Picking a crystal by its effective electron mass from crystals that contain niobium

One of 11 crystals that contain niobium is wanted whose effective electron mass is 0.65 mₑ within 0.07 mₑ. The effective electron mass comes from PBE runs in SIESTA, one crystal per run. Previous calculations provide the band gap for each candidate, shown in the table.

\begin{tabular}{lr}
\hline
candidate & band gap (eV) \\
\hline
Li2NbPO6 (R3) & 3.1 \\
Na3LiNb4O12 (R3) & 3.9 \\
Li16Nb2N8O (R-3) & 3.5 \\
Na3NbO8 (I-42m) & 2.7 \\
Cs3NbO8 (I-42m) & 2.7 \\
SrLi2TaNbO7 (Cmcm) & 1.7 \\
Sc2TaNbO8 (P2) & 3.5 \\
CsCa2Nb3O10 (P4/mmm) & 1.5 \\
NaLi3Nb4O12 (R3) & 3.9 \\
K2TaNbO6 (P4mm) & 1.5 \\
Sr2ScNbO6 (P4/mmm) & 2.5 \\
\hline
\end{tabular}

Guide for the choice: in earlier results for crystals that contain niobium, the effective electron mass was mostly larger where the band gap was larger.

The calculation for K2TaNbO6, the first candidate, yields 0.41 mₑ.

The result is below the target. We move to a larger band gap and take SrLi2TaNbO7 (1.7 eV), which gives 0.43 mₑ.

Since that is too low, Sr2ScNbO6, with a larger band gap of 2.5 eV, is next. Result: 0.66 mₑ.

This crystal matches the target value 0.65 mₑ, so the search stops after three runs.